## Target Young's modulus among crystals of space group R3 that contain germanium

Which of 12 crystals of space group R3 that contain germanium has a Young's modulus of 99.81 GPa, within 4.00 GPa? The Young's modulus is calculated with SevenNet-l3i5 in SevenNet, one candidate at a time.

For each candidate, the mean nearest-neighbour distance from earlier calculations is as follows.

```
candidate   mean nearest-neighbour distance (Å)
Mg2TiGeO6                                  1.92
Pd4Si3Ge                                   2.58
Co4SiGe3                                   2.35
Mg2SiGeO6                                  1.87
MgZnGeSnO6                                 1.97
MgZnGe2O6                                  1.92
Ir8Si7Ge                                   2.50
Os4Si3Ge                                   2.42
Ru4GeSn3                                   2.56
TiZn2GeO6                                  1.92
Ru4Si3Ge                                   2.41
MgCdGeSnO6                                 2.00
```

Earlier results for crystals of space group R3 that contain germanium show that a larger mean nearest-neighbour distance mostly goes with a lower Young's modulus. This guides the choice among the candidates.

Ru4Si3Ge comes first and gives 139.75 GPa.

To bring the value down, Ru4GeSn3 with a larger mean nearest-neighbour distance (2.56 Å) is calculated next: 101.46 GPa.

This crystal meets the target 99.81 GPa within the tolerance and ends the search after two runs.